Runs with rMS-RPBEl in VASP search for the biaxial strain in the (010) plane that brings the band gap of Si (C2/m) to 0.744 eV, within 0.020 eV. Geometries were taken from HSE06 relaxations done before these calculations. At 0, +1.2, +2.4 and +3.6 % a run is possible, and at no other setting.

The first run, at 0 %, gives 0.565 eV.

Run one took an extreme setting and fell short. Settings on one side are all that is left. Trying +1.2 % gives 0.750 eV.

This lies within the tolerance. Done in two runs.

By interpolation between runs, about +1.16 % would give exactly 0.744 eV.